SiC (zinc blende): thickness of a hydrogen-capped film with (110) faces required for a specified minimum direct gap

The minimum direct gap of SiC (zinc blende) depends on the thickness of a hydrogen-capped film with (110) faces, and PBE0@PBE runs in GPAW are used to find where it reaches 4.5 eV, within 0.1 eV. These calculations start from structures relaxed with another method, r2SCAN. The set of permitted settings is limited to 4.6, 6.2, 7.7 and 9.2 Å.

The first run, at 6.2 Å, gives 4.1 eV. The result lies below the target. To find the direction, a second run at 4.6 Å is needed, and it gives 4.5 eV. This value is close enough to the target, and the search stops here.